The task is to find the strain along [0001] under uniaxial stress at which Ga2CS (R3m) has a density of 4.767 g/cm³, allowing a deviation of 0.007 g/cm³. To do so, we perform calculations with r2SCAN+D3(BJ) in GPAW 26.7.0. The available settings are limited to -2, -1, 0, +1 and +2 %, and the answer must be sought among these.

We begin at 0 % and obtain 4.735 g/cm³. Our result is too low, and we use what is known to decide the next step. As stretching a crystal usually lowers its density, the appropriate setting is −2 %. With it we obtain 4.803 g/cm³. The last two runs define a straight line, which crosses the target at approximately −0.9 %. At the nearest available setting, −1 %, we obtain 4.770 g/cm³. This lies within the tolerance, and we stop the search at this point.